Screening of crystals of three elements for a target lattice thermal conductivity at 300 K

We searched 9 crystals of three elements for a crystal whose lattice thermal conductivity at 300 K equals 44.9 W/(m K) to within 2.0 W/(m K), calculating one candidate at a time with PBEsol in GPAW.

Earlier calculations had given the Debye temperature of every candidate. These values are collected in the following table.

```
candidate,structure,elastic Debye temperature (K)
ZrGeC2,P3m1,434.1
RbLiSe,P4/nmm,221.1
Sr2AsBr,R-3m,216.7
InAlN2,P3m1,516.2
LiIrS2,P-3m1,336.8
Sr2PCl,R-3m,264.9
HfPdGe,half-Heusler,299.0
Al2GaAs3,I-4m2,360.0
CsScSe2,R-3m,248.0
```

Among crystals of three elements, earlier results showed that the lattice thermal conductivity at 300 K was mostly higher where the Debye temperature was higher, and candidates were chosen accordingly. For CsScSe2, the first crystal calculated, the result was 2.6 W/(m K). The value was below the target. A crystal with a higher Debye temperature, Al2GaAs3 at 360.0 K, was calculated next and yielded 35.6 W/(m K). As the last result was too low, the search moved to a higher Debye temperature and took ZrGeC2 (434.1 K), giving 44.5 W/(m K). This crystal met the requirement, and the search ended after three runs.